**Finding the wanted density among crystals of space group P1**

We search 14 crystals of space group P1 for a density of 2.9 g/cm³, with a tolerance of 0.1 g/cm³. Candidates are calculated one by one using PBEsol in VASP.

The mean atomic mass of every candidate is already known and is listed below.

| candidate | mean atomic mass (u) |
|---|---|
| NaLiLa2Ti4O12 | 35 |
| Nb2SbAsO8 | 43 |
| SrCa3In2Pd4 | 86 |
| MgZnCd2Te2Se2 | 91 |
| MgGeSbAs | 73 |
| ZrSi2GeO8 | 29 |
| ZnAl6In3 | 57 |
| Na4ZrSnSe6 | 65 |
| Al3GaIn4As4P4 | 65 |
| BPSO3 | 20 |
| Zn2SnPbSb2As2 | 106 |
| Mg3ZnSi4P8 | 31 |
| Cd10Hg2Te10SeS | 121 |
| GaInP2N4O2 | 33 |

Earlier results for crystals of space group P1 suggest a rule. Those with a higher mean atomic mass mostly show a higher density, and this steers the choice.

First we calculate NaLiLa2Ti4O12: the density is 5.0 g/cm³. We need a lower value and therefore a lower mean atomic mass. The next candidate, BPSO3 (20 u), yields 2.6 g/cm³. The last two results, joined by a straight line, point to a mean atomic mass near 22 u. Running ZrSi2GeO8, whose mean atomic mass of 29 u is the nearest among those left, gives 2.8 g/cm³. The search ends with this crystal, which meets the target after three runs.